Candidates come from a set of 9 point defects in crystals that contain chlorine, and PBEsol calculations in GPAW give the maximum gap near the Fermi level of each in turn until one reaches 3.90 eV, within 0.20 eV. Earlier calculations give the distance to the site's neighbours of each candidate, as listed below.

\begin{tabular}{lrrr}
\hline
candidate & crystal structure & defect & mean distance to neighbours (Å) \\
\hline
Ca2AsCl & P3m1 & Cu-doped, +1.5\% biaxial strain in the (0001) plane, cell of 36 atoms & 2.736 \\
SrClF & P4/nmm & 12.5\% O & 2.480 \\
Cs2NaScCl6 & Fm-3m & Ti-doped, cell of 40 atoms & 2.414 \\
CsCl & CsCl type & Se-doped, cell of 32 atoms & 3.587 \\
CuCl & zinc blende & S-doped, cell of 32 atoms & 2.155 \\
CsICl2 & R-3m & S-doped, cell of 32 atoms & 2.290 \\
K2NaCl3 & P-3m1 & Cs-doped, cell of 24 atoms & 3.257 \\
Cu3TeS3Cl & R3m & Br-doped, cell of 32 atoms & 2.562 \\
InCl3 & – & Zn-doped, sheet, cell of 32 atoms & 2.419 \\
\hline
\end{tabular}

Earlier results for point defects in crystals that contain chlorine show that those with a larger distance to the site's neighbours mostly have a larger maximum gap near the Fermi level. This guides the choice of the next candidate. First, we calculate Br-doped Cu3TeS3Cl and obtain 0.76 eV. Too low, so we turn to Se-doped CsCl, whose distance to the site's neighbours of 3.587 Å is larger. It gives 3.96 eV. This crystal matches the target of 3.90 eV, so no further candidate is needed.